Finding the biaxial strain in the (0001) plane that sets the mean nearest-neighbour distance of MgZnO2 (R-3m)

At what biaxial strain in the (0001) plane does the mean nearest-neighbour distance of MgZnO2 (R-3m) reach 2.067 Å, to within 0.002 Å? We answer this with calculations using rigid-ion Morse in LAMMPS 22 Jul 2025. It should be borne in mind that the computations are limited to -4.5, -3, -1.5 and 0 %.

A first calculation at 0 % yields 2.097 Å.
As the current value is too high and stretching a crystal usually moves its atoms apart, the search moves to −3 %. This gives 2.068 Å.
This lies within the tolerance, so we are finished after two runs.